The question is at which strain along [0001] under uniaxial stress the volume per atom of GaP (wurtzite) reaches 20.34 Å³, within 0.02 Å³, and r2SCAN calculations in GPAW are used to find it. We can run the calculation at -2.4, -1.6, -0.8 and 0 % and at no other setting.

At 0 %, the first result is 20.55 Å³. The value so far is too high, and since stretching a crystal usually gives it more volume, the next setting to try is -0.8 %, which gives 20.45 Å³. A linear estimate from the last two results points to roughly -1.68 %. Running at -1.6 %, the nearest setting to that, gives 20.34 Å³. The result is within the tolerance, which ends the search after three runs.